We want to find the biaxial strain in the (110) plane at which Na3BrCl2 (I4/mmm) has a density of 2.38 g/cm³, give or take 0.01 g/cm³. The runs use PBE in GPAW. Only the settings 0, +1, +2 and +3 % can be computed, and the search is restricted to these values.

The first run, at +1 %, gives 2.45 g/cm³. The result so far is too high, and stretching a crystal usually lowers its density. On that basis the search continues with +2 %, which returns 2.41 g/cm³. The last two points, joined by a straight line, suggest about +2.8 %. We take the nearest available setting, +3 %, which gives 2.37 g/cm³. With this result inside the tolerance, the search is complete. It took three runs in total.